# Screening crystals that contain tin for a target mean nearest-neighbour distance

Sequential PBEsol calculations in the unnamed plane-wave code are used to identify, among 15 crystals that contain tin, a crystal with a mean nearest-neighbour distance of 2.433 Å within 0.030 Å.

Known values of mean atomic mass for all candidates are as follows.

```
candidate,mean atomic mass (u)
Sn3N4 (P31c),59
BeAg2SnSe4 (I-4),82
MnZn4Sn (R3m),73
Zn2SnO3 (Imm2),50
AgAuSn6Bi2 (C2),144
Si3Ge4Sn (P-4m2),62
Rh3Sn2S2 (R-3m),87
Cu2Sn3 (P6_3/mmc),97
AuSnSb (Pmn2_1),146
MgSnO3 (R32),38
SnP (rock salt),75
LiAg2Sn (P4/mmm),85
SnO2 (P4_2/nmc),50
Ge5Sn2Pb3 (C2),122
Na2BeSnS4 (I-4),38
```

Earlier results for crystals that contain tin show that a higher mean atomic mass mostly accompanies a larger mean nearest-neighbour distance. This trend guides the choice of candidates.

1. Initial candidate: MgSnO3, with 2.045 Å.
2. The last value lies below the target. Moving to a higher mean atomic mass, LiAg2Sn (85 u) is calculated, and 2.902 Å is obtained.
3. From a linear fit to the last two results, the target corresponds to a mean atomic mass near 59 u. Sn3N4, at 59 u, is calculated next: 2.030 Å.
4. A straight line through the last two results places the target at a mean atomic mass of about 71 u. The closest remaining candidate is MnZn4Sn (73 u), which gives 2.661 Å.
5. Linear estimate: mean atomic mass of about 68 u. Among the remaining candidates, Si3Ge4Sn (62 u) is nearest and yields 2.438 Å.

This crystal meets the criterion. The search ends after five runs.